For LaAl2BiO6 (P4_2/mcm), the biaxial strain in the (001) plane is to be found at which the minimum direct gap equals 2.791 eV within 0.003 eV. To this end, a series of calculations is performed in CP2K with LDA. The crystal structures used in these calculations had previously been relaxed with r2SCAN. Runs were possible at -3, -2, -1 and 0 % only, and the discussion below is confined to these settings.

The search begins at 0 %, where the result is 2.797 eV. An extreme setting was chosen for the first run, and the result exceeds the target. Consequently the search is confined to one side of the range. The next run, at −1 %, returns 2.782 eV. The search ends without a setting that meets the tolerance. The settings −1 % and 0 % are adjacent, and their results enclose the target of 2.791 eV, but both lie outside the permitted deviation. The closest result is that of 0 %, namely 2.797 eV. Interpolating linearly between the two gives an estimate of about −0.4 %.